This section seeks the strain along [111] under uniaxial stress for which C (diamond) attains a mean nearest-neighbour distance of 1.5313 Å, allowing a deviation of 0.0020 Å. The mean nearest-neighbour distance is calculated with rev-vdW-DF2 using CP2K. Runs were possible at -2.4, -1.2, 0, +1.2 and +2.4 % only, and the discussion below is confined to these settings.

Beginning at 0 %, the first run returns 1.5486 Å.

At -1.2 %, the calculation gives 1.5316 Å. This setting was selected because the preceding value was too high and because stretching a crystal usually moves its atoms apart. The result agrees with the target of 1.5313 Å to within the tolerance, so no further runs are required.